## Screening crystals of space group Amm2 for a target mean nearest-neighbour distance

Among 10 crystals of space group Amm2, the search looks for one with a mean nearest-neighbour distance of 2.475 Å, within 0.030 Å. Each candidate is calculated separately with CHGNet 0.3.0 in the chgnet package.

The table below gives the known mean atomic mass for every candidate.

| candidate | mean atomic mass (u) |
|---|---|
| Si3Ge4Sn | 62 |
| Al3InP4 | 40 |
| Ti5Nb5Ge6 | 71 |
| WMoSi3Ge | 73 |
| MnCu2SnSe4 | 77 |
| WMoO6 | 47 |
| SrTiO3 | 37 |
| RuWO5 | 52 |
| SrZrO3 | 45 |
| Al3CoCuRu | 51 |

Earlier results for crystals of space group Amm2 show that those with a higher mean atomic mass mostly have a larger mean nearest-neighbour distance. The search uses this to choose the next candidate. First calculated is Ti5Nb5Ge6. Its mean nearest-neighbour distance comes out as 2.616 Å. To lower the result, the search moves to a lower mean atomic mass, choosing Si3Ge4Sn (62 u). Its result is 2.463 Å. This crystal is the one that was looked for, and the search ends after two runs.